**On the pressure at which La2SO2 (P-3m1) attains a set bulk modulus**

Target: a bulk modulus of 125.14 GPa for La2SO2 (P-3m1), within 3.00 GPa, reached by adjusting the pressure. Each run is a PBEsol calculation in VASP 6.6.1. Runs can be performed at the following settings only: 0, 4, 8 and 16 GPa.

The first run is made at 0 GPa. Result: 107.97 GPa. The result from the first run, made at one end of the settings, is too low. The search is thus confined to one side, and 4 GPa follows. The value obtained is 125.70 GPa. This result lies within the tolerance, so no further runs are needed. Total: two runs.